Matching a set minimum direct gap within crystals of space group Pm

For 8 crystals of space group Pm, the question is which one has a minimum direct gap of 1.9 eV, give or take 0.1 eV. The minimum direct gap of each candidate is calculated in turn with PBE in CP2K.

The table below lists the formation energy of each candidate, taken from earlier calculations.

```
candidate    formation energy (eV/atom)
ZrGe3O8                           −1.86
Al2GaInP4                         −0.50
Y2SiGeO7                          −2.84
Al3BiO6                           −2.30
AlGa2BN4                          −0.70
Sb2As2Te5Se                       −0.07
Si5Ge6Sn                           0.08
Ta2NbSbO10                        −2.29
```

Among crystals of space group Pm, a higher formation energy has mostly gone with a smaller minimum direct gap in earlier results, and the search uses this as a guide.

For Si5Ge6Sn, the first candidate, the result is 0.3 eV.

The result falls short of the target. Moving to a lower formation energy, the next candidate is AlGa2BN4 (−0.70 eV/atom), which gives 2.8 eV.

A straight line through the last two results puts the target at a formation energy of about −0.42 eV/atom. Of the remaining candidates, Al2GaInP4 comes nearest (−0.50 eV/atom), and it gives 1.3 eV.

After three runs, the search ends without a match. Judging from the computed results and the search rule, the formation energy of the wanted crystal is expected to lie between −0.70 eV/atom and −0.50 eV/atom. No remaining candidate has a formation energy in that interval. The closest result was that of Al2GaInP4, with 1.3 eV.